The aim is a crystal with a longitudinal speed of sound of 5.72 km/s, within 0.10 km/s, chosen from 11 crystals of space group Pmc2_1. Candidates are calculated one by one with SevenNet-l3i5 in SevenNet.

The table below lists the volume per atom of every candidate, taken from earlier calculations.

```
candidate   volume per atom (Å³)
Pd4SiGe                   15.036
Mg3ZnSi2O8                10.772
NbIr2MoSi2                14.811
YGaN2                     14.877
PdRuSi2                   14.421
Ni3IrSi4                  12.897
WMoN2                     10.358
Ru2SiP                    13.743
Zr2S3O                    16.101
BaNa2CdSb2                32.002
NiPdSn2                   18.461
```

Within crystals of space group Pmc2_1, earlier results point to a trend: the volume per atom and the longitudinal speed of sound mostly move in opposite directions. I choose the next candidate with this in mind. To begin, I calculate Pd4SiGe and obtain a longitudinal speed of sound of 4.39 km/s. Since the value lies below the target, I choose a crystal with a smaller volume per atom. This is WMoN2 (10.358 Å³), which gives 6.21 km/s. From a linear estimate based on the last two results, the target should lie near a volume per atom of 11.617 Å³. The closest remaining candidate is Mg3ZnSi2O8 (10.772 Å³). It gives 7.38 km/s. Contrary to what the rule of thumb suggests, Mg3ZnSi2O8 is further from the target than before. The volume per atom alone does not settle the matter, so I go on. Since the value lies above the target, I choose a crystal with a larger volume per atom. This is YGaN2 (14.877 Å³), which gives 5.80 km/s. That is within the tolerance, so this is the crystal I was looking for.